## Searching films with (110) faces that contain cobalt for a target maximum atomic spin moment

The search covers 14 films with (110) faces that contain cobalt, looking for a maximum atomic spin moment of 2.76 μB with a tolerance of 0.10 μB. Each candidate is calculated separately with PBE in FLEUR.

The following table collects the density of states near the Fermi level of each candidate from earlier calculations.

```
candidate,crystal structure,film,DOS within 0.2 eV of the Fermi level (states/eV per atom)
FeCo(110),–,"10 Å, Fe at the surface",0.658
Ti2Fe3Co5(110),–,"10 Å, Ti at the surface",0.767
Co2Rh3Re5(110),–,"10 Å, Co at the surface",1.297
Ga2Fe3Co5(110),–,"10 Å, Ga at the surface",0.541
CoNiPt2(110),Pmmm,8.7 Å,1.246
AlCo2Pt(110),–,"8 Å, Pt at the surface",1.219
TiMnCo2(110),Heusler,4.1 Å,0.946
CoPt(110),P4/mmm,7.6 Å,1.497
CoRu2Sn(110),Heusler,8.8 Å,1.613
MnCoPd2(110),Pmmm,4.4 Å,1.048
Ta2CoMo(110),Heusler,4.5 Å,1.302
Co(110),fcc,7.5 Å,1.118
VCo2Sn(110),Heusler,4.3 Å,1.341
FeCo3(110),P4/mmm,7.1 Å,1.241
```

For films with (110) faces that contain cobalt, earlier results link a higher density of states near the Fermi level with a smaller maximum atomic spin moment in most cases, which indicates where to look next.

For FeCo(110), the first candidate, the result is 2.89 μB. A value that is too high calls for a higher density of states near the Fermi level, so Ti2Fe3Co5(110), whose density of states near the Fermi level is 0.767 states/eV per atom, is calculated next, giving 2.84 μB. This crystal meets the target of 2.76 μB, so the search ends after two runs.